Setting the biaxial strain in the (0001) plane to reach a wanted mean nearest-neighbour distance for InSb (wurtzite)

We want the biaxial strain in the (0001) plane that brings the mean nearest-neighbour distance of InSb (wurtzite) to 2.8010 Å, with a tolerance of 0.0020 Å. To find it, we run calculations with PBEsol in Quantum ESPRESSO at several settings. Keep in mind that results can be obtained for -2, -1, 0, +1 and +2 % only, so those are the settings we can check.

As a starting point we take +2 %, which gives 2.8351 Å. With the result too high, we use a piece of physics: stretching a crystal usually moves its atoms apart. That puts the next setting at 0 %, and the calculation gives 2.8173 Å. The last two runs define a straight line that meets the target at around -1.8 %. At -2 %, the closest setting, we get 2.7860 Å. A straight line through the last two runs reaches the target at about -1.0 %. The nearest available setting is -1 %, and it gives 2.8012 Å. This is within the tolerance, so the search ends here.